YCu (CsCl type): tuning the transverse speed of sound through the share of Y replaced by Sc

We seek the share of Y replaced by Sc at which YCu (CsCl type) has a transverse speed of sound of 2.677 km/s. A deviation of 0.020 km/s is accepted. The transverse speed of sound is calculated with PBEsol, using the unnamed plane-wave code. Only the settings 0, 25, 50, 75 and 100 % can be computed. Values between them are not available.

We begin at 100 %. The result is 2.807 km/s. The value from the first run is too high. That run used the outermost setting, so nothing lies further in that direction. We therefore turn to 75 %, and obtain 2.687 km/s. This is within the tolerance. No further run is needed.